We want to know at which biaxial strain in the (010) plane the band gap of MgSiN2 (Pna2_1) comes to 4.23 eV, allowing a deviation of 0.02 eV. Calculations with RPBE in VASP give the answer. The structures used here come from an earlier relaxation with PBEsol, not with the method of the present calculations. Keep in mind that the settings are fixed in advance. Only -1, 0, +1 and +2 % can be used.

As a starting point, we take 0 %. The result is 4.20 eV. This is too low, and a single run does not show which way to go. So a second run is made at +1 %. It gives 4.10 eV. This took us further from the target. A run on the other side, at -1 %, yields 4.29 eV. Neither -1 % nor 0 % gives a result within the tolerance, although 4.23 eV lies between their results and no setting exists between them. Of the two, 0 % is closer, with 4.20 eV. If we draw a straight line between the two results, it meets the target at about -0.3 %.